On the biaxial strain in the (001) plane required for a given mean nearest-neighbour distance in Si3N4 (I-43d)

The aim is to find the biaxial strain in the (001) plane at which Si3N4 (I-43d) has a mean nearest-neighbour distance of 1.7622 Å, to within 0.0007 Å. Calculations were carried out with vdW-DF-C09 in SIESTA. Results can be obtained at 0, +1, +2 and +3 %, but not at intermediate or further settings.

A first calculation at 0 % gives a value of 1.7580 Å. So far the value is too low. It is known that stretching a crystal usually moves its atoms apart. The search therefore continues with +2 %, and the result is 1.7670 Å. From a linear estimate based on the last two runs, about +0.9 % is expected to give the target. The calculation is therefore run at +1 % and returns 1.7622 Å. This value meets the target within the tolerance, and the search is therefore complete.